**Searching among crystals that contain silicon for a chosen effective hole mass**

The search covers 10 crystals that contain silicon, with the goal of an effective hole mass of 1.154 mₑ within 0.080 mₑ. One candidate at a time is calculated with PBE, run in SIESTA 5.4.2. Before these calculations, all structures were relaxed with PBEsol. The table below gives the minimum direct gap of each candidate, taken from earlier calculations.

```
candidate,structure,minimum direct gap (eV)
Mg2SiSnN4,I-4,2.61
Si2Ge3Sn,Imm2,0.65
ZrSi5N8,Pm,2.73
SiGe5N8,R-3m,2.18
Si5PbN8,Pm,1.91
LuYSi2O7,C2,4.91
CaLi2SiO4,I-42m,6.04
Si7Ge8Sn,Pm,0.38
SnSiO4,Cmmm,1.95
Si10Ge5Pb,P1,0.41
```

In earlier results for crystals that contain silicon, candidates with a larger minimum direct gap have mostly had a larger effective hole mass. This is used here to narrow the choice. The first calculation, for Si10Ge5Pb, yields an effective hole mass of 0.168 mₑ. The result lies below the target, so the next choice is Mg2SiSnN4, with a larger minimum direct gap of 2.61 eV. This gives 1.074 mₑ. Its result matches the target of 1.154 mₑ within the tolerance, so the search stops after two runs with this crystal.